Which of the silver-doped crystals has the substitution energy we want

Which of 13 silver-doped crystals has a substitution energy of 4.1 eV, within 0.3 eV? To find out, we run r2SCAN calculations in the unnamed code, one candidate per run. So we start from what earlier calculations give for the distance to the site's neighbours of each candidate:

```
candidate,crystal structure,defect,mean distance to neighbours (Å)
Ge2SnO6,C2,"Ag-doped, cell of 36 atoms",2.014
MgCN2,R-3m,"Ag-doped, cell of 64 atoms",2.362
Ba3Zn2Au2P4,P-3m1,"Ag-doped, cell of 44 atoms",2.648
AuSb2,Pa-3,"Ag-doped, cell of 24 atoms",2.814
CdSnP2,I-42d,"Ag-doped, cell of 32 atoms",2.494
KZnF3,cubic perovskite,"Ag-doped, cell of 40 atoms",2.169
Cu3Ge,P6_3/mmc,"Ag-doped, cell of 24 atoms",2.678
LaAlO3,R-3c,"Ag-doped, cell of 40 atoms",2.091
In2CuAu3,P4mm,"Ag-doped, cell of 24 atoms",2.878
AlCuSiSe4,Ama2,"Ag-doped, cell of 42 atoms",2.591
CoCuSi4,R-3m,"Ag-doped, cell of 24 atoms",2.526
In3Pd2,P-3m1,"Ag-doped, cell of 30 atoms",2.928
LiNbO3,R3c,"Ag-doped, cell of 40 atoms",2.454
```

Earlier results for silver-doped crystals show that those with a larger distance to the site's neighbours mostly have a lower substitution energy, so we use that to choose.

The search opens with Ag-doped Ba3Zn2Au2P4, with a substitution energy of 0.4 eV.

This undershoots. The search turns to Ag-doped MgCN2, whose distance to the site's neighbours is smaller at 2.362 Å. The result is 5.5 eV.

Taking a straight line through the last two results, the target lands at a distance to the site's neighbours near 2.441 Å, so we try Ag-doped LiNbO3, at 2.454 Å, and get 4.1 eV.

This is the crystal that meets 4.1 eV, and we stop.